The task is to find, among 8 crystals with the rock-salt structure that contain oxygen, a crystal with a band gap of 3.7 eV, within 0.1 eV. We calculate the band gap for one candidate after another, with PBE in FLEUR MaX-R8.1. The crystal structures used here had been relaxed beforehand with r2SCAN.

The following table shows the mean atomic mass for all candidates, taken as known.

| candidate | mean atomic mass (u) |
|---|---|
| SrO | 51.8 |
| CoO | 37.5 |
| BaO | 76.7 |
| CaO | 28.0 |
| PdO | 61.2 |
| MnO | 35.5 |
| MgO | 20.2 |
| CdO | 64.2 |

The choice is guided by what earlier results show for crystals with the rock-salt structure that contain oxygen. Within this group, a higher mean atomic mass mostly comes with a smaller band gap.

Our starting candidate is MnO. Its band gap turns out to be 0.0 eV.

The result is below the target. We therefore choose a candidate with a lower mean atomic mass, namely MgO at 20.2 u, and obtain 4.9 eV.

The last two results give a linear estimate. The target should lie at a mean atomic mass of about 23.9 u. Among those left, CaO is closest at 28.0 u. It yields 3.7 eV.

With this, the target of 3.7 eV is met, and the search among the crystals ends.